The goal is a Young's modulus of 76.1 GPa for In4SbAs2P (Pmm2), within 2.0 GPa. The setting varied is the share of In replaced by Al. Calculations use MACE-MPA-0 in MACE. The available settings are limited to 0, 25, 50, 75 and 100 %.

The search starts at 50 %. The result is 71.7 GPa. The result lies below the target. The direction of change is not yet known. The next run, at 75 %, gives 76.9 GPa. This value lies within the tolerance. The search is complete after two runs.